At which biaxial strain in the (111) plane does the mean nearest-neighbour distance of SrTiO3 (cubic perovskite) reach 2.1196 Å, within 0.0030 Å? Calculations with r2SCAN in VASP should answer this. The available settings are -4.5, -3, -1.5 and 0 %, and no others.

The search begins at -3 %, with a result of 2.0816 Å.

The value so far is too low. Since stretching a crystal usually moves its atoms apart, the next setting to try is 0 %. It gives 2.1187 Å. That is within the tolerance, so the search stops here.